### Matching a wanted longitudinal speed of sound among crystals that contain niobium

Which of 14 crystals that contain niobium has a longitudinal speed of sound of 7.486 km/s, within 0.100 km/s? To answer this, the candidates are calculated one at a time with SevenNet-0 in SevenNet 0.13.0.

Earlier calculations give the volume per atom for every candidate. They are listed below.

| candidate | structure | volume per atom (Å³) |
|---|---|---|
| HfNbIr6 | Fm-3m | 15.33 |
| Nb3Mo2C2N3 | Amm2 | 10.96 |
| NbW3 | P4/mmm | 16.58 |
| ScNbInC | P6_3mc | 17.01 |
| TaNbCN | Pmm2 | 11.44 |
| Hf3NbO8 | Amm2 | 11.22 |
| Hf5NbN6 | C2/m | 11.63 |
| NbMoN2 | Pmm2 | 10.71 |
| ZrTiNbO6 | P3m1 | 10.48 |
| HfNbFe4 | F-43m | 13.81 |
| Ba2NbInO6 | P4/mmm | 15.01 |
| TaNbC | P3m1 | 14.18 |
| NbMnFe4 | P6_3mc | 12.43 |
| HfNbO4 | Pc | 11.16 |

Earlier results for crystals that contain niobium show that those with a larger volume per atom mostly have a lower longitudinal speed of sound. This guides the choice. First, HfNbO4 is calculated. The result is 5.794 km/s. Since this is too low, NbMoN2 is chosen next. Its volume per atom, 10.71 Å³, is smaller. It gives 7.201 km/s. By a linear estimate, the target needs a volume per atom of about 10.62 Å³. Among the remaining crystals, ZrTiNbO6 is closest (10.48 Å³). It gives 7.490 km/s. This is the crystal that was looked for. The search ends here.